At which biaxial strain in the (10-10) plane does the maximum zone-centre phonon frequency without LO shift of AlN (wurtzite) come to 698.68 cm⁻¹, within 1.00 cm⁻¹? Calculations with PBE, run in VASP, are used to find out. The settings open to calculation are limited to -1, -0.5, 0, +0.5 and +1 %.

The initial calculation, at 0 %, returns 707.47 cm⁻¹. This is too high, and a single run does not show which way to move, so a second run is made at -0.5 %. It gives 713.66 cm⁻¹. On a linear estimate from the two latest runs, the target lies near +0.71 %. The nearest setting is +0.5 %, giving 701.22 cm⁻¹. The last step went the right way but not far enough, so the next run is at +1 %. It gives 694.99 cm⁻¹. No setting meets the tolerance. The target of 698.68 cm⁻¹ lies between the results for the neighbouring settings +0.5 % and +1 %, but neither is close enough. The nearer is +0.5 %, with 701.22 cm⁻¹, and a straight line between the two results reaches the target at about +0.70 %.

All runs described above are listed below in the order in which they were carried out.

```
strain (%)  max. phonon at Γ, no LO shift (cm⁻¹)
0                                         707.47
-0.5                                      713.66
0.5                                       701.22
1                                         694.99
```